For CrC (rock salt), the biaxial strain in the (001) plane is to be found at which the density of states near the Fermi level equals 1.06 states/eV per atom within 0.01 states/eV per atom. Runs are made with PBEsol in VASP. Calculations are available only at the settings -3, -2, -1 and 0 %.

The search is begun at 0 %, where 1.10 states/eV per atom is found. At the outermost setting used in the first run, the value came out too high, which leaves only the settings on one side. Of these, -1 % is taken next and gives 1.07 states/eV per atom. The target of 1.06 states/eV per atom is thus reached within the tolerance, and the search ends here.